We look among 10 crystals of space group R3m for a bulk modulus of 51.31 GPa within 6.00 GPa, calculating one candidate after another with PET-OMat-S in UPET 0.3.1.

Known volumes per atom of the candidates, from earlier calculations:

| candidate | volume per atom (Å³) |
|---|---|
| Sc4AlIn2N7 | 11.517 |
| Sc2AlGaN4 | 10.323 |
| Si3Ge5Sn2 | 24.984 |
| Mg4Zn3CdTe8 | 32.873 |
| ZnSiN2 | 10.762 |
| LiAlS2 | 20.117 |
| CuHgTeS | 25.548 |
| Al2Ga3As4P | 23.115 |
| CuSnTeSe | 23.554 |
| TiCoNi3Si10 | 13.852 |

In earlier results for crystals of space group R3m, volumes per atom and bulk moduli mostly move in opposite directions, a larger volume per atom going with a lower bulk modulus. This guides the choice.

The first run, for CuSnTeSe, gives 58.26 GPa. Too high. Next is Si3Ge5Sn2, whose volume per atom is larger (24.984 Å³). Result: 57.72 GPa. To come down, the search turns to a larger volume per atom: CuHgTeS (volume per atom 25.548 Å³) yields 50.04 GPa. So this crystal is the one sought.